So here's the problem: of 10 films that contain gallium, which one has an ionisation energy of 5.511 eV, to within 0.030 eV? We'll compute the ionisation energy one candidate at a time, with LDA in SIESTA. We took the structures as relaxed with r2SCAN and then ran the calculations on them. We can start from what earlier calculations tell us, namely the band gap of each candidate:

| candidate | crystal structure | film | band gap (eV) |
|---|---|---|---|
| Ga2InB2Sb5(11-20) | R3m | 4.1 Å | 1.1 |
| Ga2O3(100) | C2/m | 17.9 Å | 2.1 |
| Ga2InSb3(100) | I-4m2 | 4.4 Å | 0.8 |
| Ga2In3As3P2(11-20) | R3m | 6.2 Å | 0.5 |
| AlGaPN(11-20) | P3m1 | 5.2 Å | 1.1 |
| Ga5P4N(100) | Imm2 | 7.4 Å | 1.4 |
| Al3GaInP5(11-20) | R3m | 3.9 Å | 2.1 |
| Ga3Sb2P(100) | Imm2 | 4.2 Å | 1.3 |
| Ga2SeS(100) | Pmn2_1 | 9.3 Å | 1.1 |
| GaAlAs2(11-20) | R3m | 6.0 Å | 0.3 |

The choice is guided by earlier results for films that contain gallium, in which a larger band gap mostly came with a higher ionisation energy. We start with Ga2InSb3(100), and its ionisation energy comes out at 4.831 eV. Since that's too low, we look for a larger band gap. For Ga5P4N(100) the band gap is 1.4 eV, and the result is 5.503 eV. This is close enough to the target of 5.511 eV, so the search can stop with this crystal.